**Finding the thickness of a film with (010) faces that gives Nb2WCN2 (Amm2) a chosen density of states near the Fermi level**

The question here is at which thickness of a film with (010) faces the density of states near the Fermi level of Nb2WCN2 (Amm2) reaches 0.470 states/eV per atom, within 0.003 states/eV per atom. We answer it with PBE calculations in CP2K. For the geometry, we relied on structures that had already been relaxed with PBEsol. The available settings are limited to 4.4, 5.9, 7.3 and 8.8 Å.

At 5.9 Å, the first calculation yields 0.519 states/eV per atom.

That is too high, and a single run doesn't tell us which way to go, so a second run is made at 7.3 Å. It gives 0.478 states/eV per atom.

The last step went the right way but not far enough, so we go on to 8.8 Å. It gives 0.471 states/eV per atom.

That is within the tolerance, so the search ends here.